Here we search for one setting. What biaxial strain in the (010) plane brings the mean nearest-neighbour distance of BaBiO3 (C2/m) to 2.269 Å? We accept any result within 0.003 Å. The runs use VASP 6.6.1 with PBEsol. The available settings are -2.4, -1.2, 0, +1.2 and +2.4 %. No values in between can be computed here.

We begin with a run at +2.4 %. It returns 2.283 Å. We are too high at the moment. Recall that stretching a crystal usually moves its atoms apart. This points us to 0 %, which gives 2.258 Å. A linear estimate gives about +1.1 %. We pick +1.2 %, the closest available setting. The run gives 2.270 Å. That is within the tolerance, so the search ends.

Below, each run appears once, in the order in which it was made.

```
strain (%)	mean nearest-neighbour distance (Å)
2.4	2.283
0	2.258
1.2	2.270
```